Here is a search problem. For SrTiO3 (cubic perovskite), at which biaxial strain in the (001) plane does the in-plane stress come to -3.5 GPa within 0.7 GPa? The runs use PET-OMAD-S in UPET. For this exercise, a calculation can be done at -2, -1, +1 and +2 %, but not in between or beyond these values.

At +1 %, the first calculation gives 3.5 GPa. With the result too high, we use a piece of physics: more stretching needs more tensile stress. That puts the next setting at -2 %, and the calculation gives -8.2 GPa.

The last two runs define a straight line that meets the target at around -0.8 %. At -1 %, the closest setting, we get -3.9 GPa. We are within the tolerance now, and the search stops.